The aim here is to find the pressure that gives RbLiAu2 (P4/mmm) a lattice parameter c of 7.789 Å within 0.003 Å. All calculations were done with PBEsol in Quantum ESPRESSO 7.5. Only 0, 2, 4 and 8 GPa can be used as settings.

I started at 0 GPa, which gives 7.831 Å. I found the value to be too high. As pressure usually shortens the lattice parameters, the next setting to try was 2 GPa, and it gave 7.804 Å. Drawing a straight line through the two most recent results puts the target at roughly 3.1 GPa. The nearest setting I can use is 4 GPa. It gives 7.790 Å. The value is within the tolerance, so the search was complete after three runs.